### The strain along [0001] under uniaxial stress at which Al3AsP2 (P3m1) reaches a target volume per atom

We want to find the strain along [0001] under uniaxial stress at which the volume per atom of Al3AsP2 (P3m1) reaches 21.406 Å³, within 0.020 Å³. To answer this, we run calculations with MS2 in GPAW 26.7.0. The calculations are possible at -1.5, -0.75, 0, +0.75 and +1.5 % and at no other setting.

The search starts at 0 %, where the result is 21.305 Å³. The current value is too low, and stretching a crystal usually gives it more volume. The next setting is therefore +0.75 %. It returns 21.400 Å³. The search stops here, with two runs in total, because this value matches 21.406 Å³ closely enough.